### Search for the biaxial strain in the (0001) plane that gives ZnCdO2 (P3m1) the wanted density

Using VASP with PBE, a series of runs for ZnCdO2 (P3m1) was made to locate the biaxial strain in the (0001) plane that gives a density of 5.86 g/cm³ to within 0.01 g/cm³. Only the settings 0, +1.5, +3 and +4.5 % were accessible in the calculations.

At 0 %, the initial value is 5.95 g/cm³.

It is known that stretching a crystal usually lowers its density. With the current value too high, +3 % is chosen next and yields 5.78 g/cm³.

A linear estimate from the last two points puts the target near +1.6 %, so the next run is at +1.5 %, the closest available setting. It yields 5.86 g/cm³.

With this value inside the tolerance, the search is complete.